## SiS2 (Ibam): solving for the share of S replaced by Te that yields a given formation energy

At what share of S replaced by Te does SiS2 (Ibam) reach a formation energy of −0.08 eV/atom, to within 0.04 eV/atom? To find out, we run RPA@r2SCAN calculations in VASP at several settings. We started from structures that had been relaxed with r2SCAN+D3(BJ). You can choose from 0, 25, 50, 75 and 100 %. Other settings cannot be run.

At 0 %, the first calculation comes out at −0.87 eV/atom.

With the first run at the end of the range already too low, every remaining candidate lies on one side. The workflow picks 25 % and obtains −0.64 eV/atom.

A linear estimate from the last two runs suggests 86 %. The nearest setting on offer is 75 %, and it gives −0.24 eV/atom.

Going by a straight line through the two latest results, the target should be at roughly 95 %. So we take 100 %, the nearest available, and obtain −0.07 eV/atom.

The result falls within the tolerance, which completes the search.